Finding the shear strain ε_xz at which HfB2 (P6/mmm) reaches a set energy above the undeformed crystal

This search looks for the shear strain ε_xz that gives HfB2 (P6/mmm) an energy above the undeformed crystal of 4.4 meV/atom, within 0.6 meV/atom. All runs use PBEsol in the unnamed code. The available settings are +0.29, +0.57, +0.86, +1.14, +1.43, +1.71 and +2 %. No others can be run.

At +0.57 %, the first calculation gives 1.1 meV/atom.

Current value: too low. Since the energy rises as the crystal is deformed further, the search moves toward +1.14 %. The run at +1.14 % gives 4.4 meV/atom. The value is within the tolerance. The target was 4.4 meV/atom. Runs made: two runs.